The task is to find, among 16 point defects in crystals that contain gallium, a crystal whose maximum gap near the Fermi level is 3.6 eV within 0.1 eV. We use r2SCAN in VASP 6.6.1 and calculate one candidate after the other. The following table shows the distance to the site's neighbours for all candidates, known from earlier calculations.

```
candidate    crystal structure                      defect  mean distance to neighbours (Å)
Al3GaSb4                   R3m  Ge-doped, cell of 32 atoms                           2.4853
Sc2GaInO6                   R3  Si-doped, cell of 40 atoms                           1.8412
GaN                  rock salt                    6.25% Co                           2.0623
Ga2In2SeS3                   –             12.5% Ge, sheet                           2.5051
AlGa2InO6                   R3  Sn-doped, cell of 40 atoms                           2.1334
GaAlN2                    R-3m                    12.5% Ge                           2.1199
Al2GaAs3                  P3m1                      25% Si                           2.4019
Ga2HgSe4                   I-4                      25% Bi                           2.7821
AlGa3Sb4                 P-43m  Cd-doped, cell of 32 atoms                           2.7677
GaIn2P3                   P3m1                    8.33% Ge                           2.5811
Sc3Al2GaN6                  Cm                     16.7% O                           2.0117
Al3GaAs2P2                  Pm  Sn-doped, cell of 32 atoms                           2.5882
Al2GaIn2Sb5                 Cm                    16.7% Hg                           2.7875
Ga3AgAs2Se2              P-4m2  In-doped, cell of 32 atoms                           2.6010
Al4GaInAs6                C222  Sb-doped, cell of 24 atoms                           2.6178
AlGa2Sb2As              Cmc2_1                      25% Te                           2.7539
```

For point defects in crystals that contain gallium, a larger distance to the site's neighbours mostly goes with a smaller maximum gap near the Fermi level, according to earlier results. This helps us decide which candidate to try.

For Al2GaAs3 with 25% Si, our first candidate, the calculation gives 1.1 eV. Since we are below the target, we move to a smaller distance to the site's neighbours and try Si-doped Sc2GaInO6, with a distance to the site's neighbours of 1.8412 Å. This gives 3.6 eV. This is within the tolerance, so this crystal is the one we were looking for.